## Pressure required for a target lattice parameter c in ZrSnSe4 (Cmmm)

At which pressure does the lattice parameter c of ZrSnSe4 (Cmmm) come to 3.8423 Å, within 0.0040 Å? Calculations with PET-OMAD-S in UPET 0.3.1 answer this. Calculations can be run only at the following settings: 0, 1.5, 3, 4.5 and 6 GPa.

The first run, at 1.5 GPa, gives 3.8807 Å. The value so far is too high. Since pressure usually shortens the lattice parameters, the next run moves to 4.5 GPa, which gives 3.8400 Å. That result is close enough to 3.8423 Å, and the search stops. Interpolation between the runs puts the exact value of 3.8423 Å at about 4.33 GPa.